Selecting from crystals that contain silicon a crystal of given minimum optical phonon frequency

This section follows a search among 12 crystals that contain silicon for a minimum optical phonon frequency of 34 cm⁻¹, within 3 cm⁻¹, in which the candidates are calculated one at a time with HSE06 in the unnamed code. As a starting point, the following table lists the volume per atom for each candidate, as known from earlier calculations.

```
candidate              volume per atom (Å³)
ZrNi6Si4 (P-6m2)                     11.963
PtRhSi (half-Heusler)                14.620
SiGe (P3m1)                          21.371
NbMoSi (P-62m)                       15.159
SiSnPb2P4 (I-4)                      24.825
HfTa2SiC4 (P3m1)                     13.475
LuSiO (R-3m)                         16.352
NaCdAgSiS4 (I-4)                     23.331
Cd2Si2AsP3 (C2)                      21.890
MgCu2SiSe2S2 (Fmm2)                  20.491
Zn2SiSnP4 (I-4)                      20.881
Cu2SiS3 (Cmc2_1)                     17.857
```

Earlier results for crystals that contain silicon show that those with a larger volume per atom mostly have a lower minimum optical phonon frequency. This guides the choice among the candidates.

The search starts with Cd2Si2AsP3, and the result is 65 cm⁻¹.

As the last result is too high, we move to SiSnPb2P4, whose volume per atom is larger at 24.825 Å³, and obtain 34 cm⁻¹.

The value lies within the tolerance, so this is the crystal the search was meant to find.